To find which of 8 crystals that contain rubidium has an effective electron mass of 0.39 mₑ within 0.01 mₑ, I calculated the effective electron mass for one candidate at a time with PBEsol+D3 in SIESTA. Before these calculations, the structures had been relaxed with a different method, r2SCAN. Previous calculations have already provided the band gap of all candidates, as shown here:

<table>
<tr><th>candidate</th><th>band gap (eV)</th></tr>
<tr><td>RbSn2N3O12 (R-3)</td><td>2.48</td></tr>
<tr><td>RbSn2Sb3O12 (R-3)</td><td>1.78</td></tr>
<tr><td>RbKNaInCl6 (F-43m)</td><td>2.98</td></tr>
<tr><td>RbSn2As3O12 (R-3)</td><td>2.52</td></tr>
<tr><td>RbSn2P3O12 (R-3)</td><td>3.52</td></tr>
<tr><td>CsRbTl2Cl6 (F-43m)</td><td>0.89</td></tr>
<tr><td>RbKLiInCl6 (F-43m)</td><td>2.73</td></tr>
<tr><td>RbKInAgCl6 (F-43m)</td><td>0.95</td></tr>
</table>

For crystals that contain rubidium, previous results suggest that the band gap and the effective electron mass tend to rise together. So a candidate with a larger band gap is likely to have a larger effective electron mass as well. Starting with RbSn2N3O12, the result is 1.09 mₑ. To bring the value down, the next candidate needs a smaller band gap. That is CsRbTl2Cl6, with 0.89 eV, which gives 0.29 mₑ. A linear estimate from the last two results suggests a band gap of about 1.09 eV. Among those left, RbKInAgCl6 is closest with 0.95 eV. Its result is 0.26 mₑ. So RbKInAgCl6 didn't follow the trend. Its result is further off, and the band gap is evidently not all that counts. We are below the target, so I chose RbSn2Sb3O12, which has a larger band gap (1.78 eV). The calculation gives 0.38 mₑ. So this crystal is the one, found after four runs.